**Using the thickness of a film with (100) faces to reach a target surface energy for Ta3Ga2 (P4/mbm)**

Suppose we need the surface energy of Ta3Ga2 (P4/mbm) to be 2.918 J/m², to within 0.002 J/m². At which thickness of a film with (100) faces does that happen? Calculations with PBEsol in GPAW can tell us. You cannot pick any value you like here. Runs are possible at 3.4, 6.8, 10.2 and 13.7 Å, and at no other settings.

The first calculation, at 3.4 Å, gives 2.737 J/m².

Because we started at an extreme setting and the result was too low, there is only one direction left to go. Next comes 10.2 Å, which gives 2.917 J/m².

Since this lies within the tolerance, no further runs are needed.